## Finding a crystal with a given volume per atom among crystals of the Cu3Au type

We have 12 crystals of the Cu3Au type. We look for one with a volume per atom of 27.65 Å³, within 0.70 Å³. Each candidate is calculated separately with LDA, using GPAW 26.7.0.

The mean atomic mass is known in advance for each crystal. Here are the values.

| candidate | mean atomic mass (u) |
|---|---|
| NaPb3 | 161.1 |
| Co3Pt | 93.0 |
| RuW3 | 163.1 |
| Al3Cu | 36.1 |
| ZrNi3 | 66.8 |
| AgMo3 | 98.9 |
| CuW3 | 153.8 |
| TiZn3 | 61.0 |
| Ni3Ge | 62.2 |
| Fe3Cu | 57.8 |
| LaPb3 | 190.1 |
| Pt3Ru | 171.6 |

To choose, we look at earlier results for crystals of the Cu3Au type. There, a larger volume per atom mostly goes with a higher mean atomic mass.

1. Start with Co3Pt. Its volume per atom is 11.39 Å³.
2. We are too low. A crystal with a higher mean atomic mass should help. LaPb3 has 190.1 u and gives 28.10 Å³.

This crystal meets the target of 27.65 Å³. We stop after two runs.